For ZrHfSnO6 (P3m1), we ask which pressure gives a density of 8.015 g/cm³, with a tolerance of 0.010 g/cm³, and answer it with PET-OMat-S runs in UPET. Runs can be performed at 0, 2.5, 5 and 7.5 GPa, but not at any intermediate setting.

We start at 2.5 GPa, which gives 8.099 g/cm³. So far the value is too high. We know that pressure raises the density, so the search continues with 0 GPa and obtains 8.010 g/cm³. The result falls within the tolerance, and no further runs are needed. By interpolation, the setting for exactly 8.015 g/cm³ is close to 0.14 GPa.